Calculations with PET-OMat-S in UPET were used to establish at which thickness of a film with (100) faces the mean nearest-neighbour distance of SiO2 (P4_2/mnm) comes to 1.7374 Å, with a tolerance of 0.0020 Å. Of all conceivable settings, runs are possible only at 4.2, 6.4, 8.5 and 10.6 Å.

The first run, at 4.2 Å, gave 1.7035 Å.

The first run was made at the extreme end of the available settings, and its result was too low. Only settings on one side therefore remain, and 8.5 Å was taken next. It gave 1.7432 Å.

With the target between the values at 4.2 Å and 8.5 Å, an intermediate setting of 6.4 Å was chosen. This yielded 1.7388 Å.

The required value of 1.7374 Å is reproduced within the tolerance. No further settings were tried.